We look among 13 crystals that contain aluminium for one with a volume per atom of 28.4 Å³, to within 0.6 Å³. Each candidate is calculated separately with PBEsol in SIESTA. Each candidate's mean atomic mass is known beforehand and appears in the table below.

| candidate | mean atomic mass (u) |
|---|---|
| MnAl2FeF10 (C2/m) | 25.3 |
| Sr5AlIn4 (P4/mmm) | 92.4 |
| YAl (CsCl type) | 57.9 |
| AlGaIn4Sb6 (Pm) | 107.2 |
| Al3B2As5 (R3m) | 47.7 |
| NaMg2AlSe4 (I-42m) | 51.8 |
| AlIn (P4/mmm) | 70.9 |
| AlIn3Sb2P2 (R3m) | 84.6 |
| AlIn3As4 (Cm) | 83.9 |
| Sr4Li4AlSn3 (P3m1) | 63.4 |
| ScAl3Ga4P8 (Fmm2) | 40.8 |
| AlIn5Sb4P2 (P3m1) | 95.8 |
| AlGaAsN (Pm) | 46.4 |

For crystals that contain aluminium, previous results indicate that the volume per atom mostly rises with the mean atomic mass: a higher mean atomic mass tends to mean a larger volume per atom. The choice of candidate follows this trend.

First up is AlIn, with a calculated volume per atom of 21.2 Å³.

To bring the value up toward the target, we try a higher mean atomic mass. Sr5AlIn4, at 92.4 u, gives 32.0 Å³.

The last two results, joined by a straight line, indicate a mean atomic mass of about 85.2 u. The next candidate is therefore AlIn3Sb2P2, whose mean atomic mass of 84.6 u is closest, and the calculation gives 28.8 Å³.

That result is within the tolerance, so this crystal is the one sought.